**Searching crystals that contain cobalt for a given density of states near the Fermi level**

Goal: find, among 10 crystals that contain cobalt, a crystal with a density of states near the Fermi level of 1.07 states/eV per atom, within 0.03 states/eV per atom. We run PBEsol in GPAW on one candidate at a time.

From earlier calculations we already know the volume per atom for every candidate. The table lists them.

```
candidate          volume per atom (Å³)
Co2B (I4/mcm)                      8.44
CoPtRuSi6 (Imm2)                  14.22
CaCoAgAs2 (I-4m2)                 18.19
Fe2Co3Ag3 (P4mm)                  13.16
LiCoAs (P4/nmm)                   13.93
Co2Ni2SiGe (P3m1)                 10.90
Mn3GaCo3Ge (P4mm)                 11.52
NbCo6W (P-6m2)                    11.36
CoPd2Si6 (Immm)                   14.62
CoPdTeO (R3m)                     15.65
```

In crystals that contain cobalt, the trend from earlier results is that the density of states near the Fermi level is mostly lower where the volume per atom is larger. We'll let that guide the choice.

Our first calculation is for Co2Ni2SiGe, and it gives 0.76 states/eV per atom.

Since the result is below the target, we pick Co2B with its smaller volume per atom of 8.44 Å³. That gives 1.06 states/eV per atom.

So this is the crystal we were looking for.